For Pb6SeS5 (P-3m1), the strain along [11-20] under uniaxial stress is varied until the mean nearest-neighbour distance comes to 2.891 Å, within 0.006 Å. The calculations use CHGNet 0.3.0 in the chgnet package. Calculations are limited to 0, +1, +2 and +3 %.

The first run, at 0 %, gives 3.014 Å. Too high at the extreme setting, so the next run moves inward. At +1 % the result is 2.975 Å. The last two results, joined by a straight line, reach the target at about +3.2 %. At +3 %, the nearest available setting, the result is 2.889 Å. This is within the tolerance, and the search ends after three runs.

All runs described above are listed below in the order in which they were made.

| strain (%) | mean nearest-neighbour distance (Å) |
|---|---|
| 0 | 3.014 |
| 1 | 2.975 |
| 3 | 2.889 |